Using biaxial strain in the (001) plane to adjust the mean nearest-neighbour distance of Cu12Sn3Sb (Pmm2)

For Cu12Sn3Sb (Pmm2), the mean nearest-neighbour distance depends on the biaxial strain in the (001) plane. We look for the setting that gives 2.628 Å, within 0.001 Å, using PBE in VASP 6.6.1. The available settings are limited to -1.5, -0.75, 0, +0.75 and +1.5 %. Other settings cannot be computed.

At 0 %, the starting point, the value comes out as 2.641 Å. Here the result is too high. Since stretching a crystal usually moves its atoms apart, we can tell where to look rather than guess. The next run uses −0.75 %, and it yields 2.636 Å. From the last two points, a straight line predicts the target at roughly −1.95 %. At −1.5 %, the nearest available setting, we get 2.628 Å. That is close enough to 2.628 Å, and we can stop here.